Calculations with GFN1-xTB in tblite determine the biaxial strain in the (001) plane at which the volume per atom of Al5GaAs3P3 (Cm) comes to 21.68 Å³, within 0.03 Å³. Calculations are available only at -1, 0, +1 and +2 %.

First run: +1 %, with 21.89 Å³. So far the value is too high, and stretching a crystal usually gives it more volume. This points to -1 %, which gives 21.46 Å³. By a straight line through the last two results, the target lies at about 0.0 %. Run at the nearest setting, 0 %: 21.67 Å³. This meets the target within the tolerance, and no further runs are needed.

The table lists every run above in the order in which it was made.

```
strain (%)  volume per atom (Å³)
1                          21.89
-1                         21.46
0                          21.67
```